For Al4GaP4N (Imm2), the strain along [001] under uniaxial stress giving a transverse strain of 0.3 %, within 0.1 %, is located through PET-OMat-S calculations in UPET. The answer must come from runs at -2, -1, +1 and +2 %, since these are the only settings that can be computed.

The first run, at +2 %, gives -0.6 %. A crystal that is stretched in one direction usually shrinks across it. As the value is too low, +1 % is the next setting to try. It gives -0.3 %. A linear estimate from the last two runs puts the target at about -1.0 %. The run at -1 %, the closest setting, gives 0.3 %. That meets the target within the tolerance. The search stops here after three runs.